# Setting the density of ZrWO5 (I4mm) by adjusting the pressure

Using PBEsol in VASP 6.6.1, we look for the pressure that brings the density of ZrWO5 (I4mm) to 6.245 g/cm³, within 0.090 g/cm³. We can run calculations at 0, 5, 10, 15 and 20 GPa and at no other settings.

We start at 5 GPa, which gives 4.482 g/cm³. As pressure raises the density, and the result so far is too low, 15 GPa is tried next. It yields 5.812 g/cm³. From a straight line through the last two runs, the target should lie near 18.3 GPa. A run at 20 GPa, the nearest setting on offer, gives 6.184 g/cm³. This meets the target of 6.245 g/cm³ within the tolerance, so no further runs are needed.

Summary of runs, earliest first:

| pressure (GPa) | density (g/cm³) |
|---|---|
| 5 | 4.482 |
| 15 | 5.812 |
| 20 | 6.184 |